Search for the share of Si replaced by Sn that gives Si (diamond) a target mean nearest-neighbour distance

Target: a mean nearest-neighbour distance of 2.3467 Å for Si (diamond), within 0.0200 Å, reached by adjusting the share of Si replaced by Sn. Each run is a PBEsol calculation in GPAW 26.7.0. Calculations are possible at 0, 37.5, 62.5, 87.5 and 100 % and at no other setting.

First, 87.5 % is tried, giving 2.7059 Å.

Too high. Since one run does not show which way to go, 62.5 % is tried next and gives 2.6355 Å.

Not far enough yet. Continuing in the same direction, the run at 37.5 % gives 2.4682 Å.

The last step went the right way, but not far enough. Further on, 0 % gives 2.3558 Å.

With this, the target of 2.3467 Å is matched within the tolerance. The search ends here.

The runs are collected in the following table, in the order in which they were carried out.

| share replaced (%) | mean nearest-neighbour distance (Å) |
|---|---|
| 87.5 | 2.7059 |
| 62.5 | 2.6355 |
| 37.5 | 2.4682 |
| 0 | 2.3558 |